Find the biaxial strain in the (111) plane that brings the volume per atom of InN (zinc blende) to 15.785 Å³ within 0.030 Å³. Calculations use PET-MAD-S 1.6 in UPET 0.3.1. Restrict the search to 0, +1, +2 and +3 %, since these are the only settings at which runs can be carried out.

The first run, at +3 %, gives 16.223 Å³.

So far the result is too high, and stretching a crystal usually gives it more volume. This points to +1 %, where we obtain 15.802 Å³.

That is close enough to the target, so we stop here.